Among 14 crystals that contain silicon, the aim was to find one whose band gap is 1.8 eV, give or take 0.2 eV. Each candidate was calculated in turn with r2SCANh, using the unnamed code. For the geometries, I used structures that had been relaxed with r2SCAN beforehand.

The table below lists each candidate together with its mean atomic mass, known beforehand.

| candidate | mean atomic mass (u) |
|---|---|
| SiC (R3m) | 20.05 |
| HfSi4C5 (I-4) | 35.09 |
| Si3Ge (C2/m) | 39.22 |
| Si3Sn (C2/m) | 50.74 |
| Zr2SiGeO8 (Imm2) | 34.26 |
| Zr2SiGeO8 (Cmm2) | 34.26 |
| Mg3Si2GeP6 (C2) | 32.30 |
| Ti2Pt2SiGe (R3m) | 97.77 |
| Si6GeSn (Cm) | 44.98 |
| Ca2TiSiO6 (Fm-3m) | 25.21 |
| MgSiO3 (R3c) | 20.08 |
| Zn3Si2GeP6 (C2) | 42.57 |
| Zr2SiGeO8 (Cmmm) | 34.26 |
| Zr2SiGeO8 (I-4m2) | 34.26 |

Within crystals that contain silicon, earlier results point to a smaller band gap for those with a higher mean atomic mass in most cases, so I used that as a guide. The first candidate was Zr2SiGeO8 (I-4m2), with a band gap of 6.2 eV. Being above the target, this pointed towards a higher mean atomic mass, so I took Ti2Pt2SiGe next, with a mean atomic mass of 97.77 u, and got 1.7 eV. This crystal fits the target, so no further candidates needed checking.